At which strain along [0001] under uniaxial stress does the volume per atom of ZnBeTeSe (R3m) reach 22.54 Å³, within 0.02 Å³? We answer this with PBEsol calculations in Quantum ESPRESSO. Only the settings 0, +1, +2 and +3 % are available for runs.

A first run at 0 % gives 22.16 Å³. The value is too low. Since stretching a crystal usually gives it more volume, the next setting to try is +1 %, which gives 22.25 Å³.

Closer, but not there yet, so the next run goes on to +2 %: 22.39 Å³. Draw a straight line through the last two results: it hits the target near +3.1 %. The nearest setting we can use is +3 %, and it gives 22.54 Å³. The result is within the tolerance, so no more runs are needed. The search took four runs.